To locate the biaxial strain in the (001) plane giving a volume per atom of 14.113 Å³ (within 0.010 Å³) for ZrSn2Pb3O9 (Pmm2), a series of PBEsol calculations was run in the unnamed plane-wave code. The grid of settings comprised -0.5, 0, +0.5 and +1 % only.

Starting at 0 %, we obtained 13.950 Å³.

Because stretching a crystal usually gives it more volume, and the result up to that point was too low, +1 % was chosen next. It gave 14.113 Å³.

This was within the tolerance, and the search ended.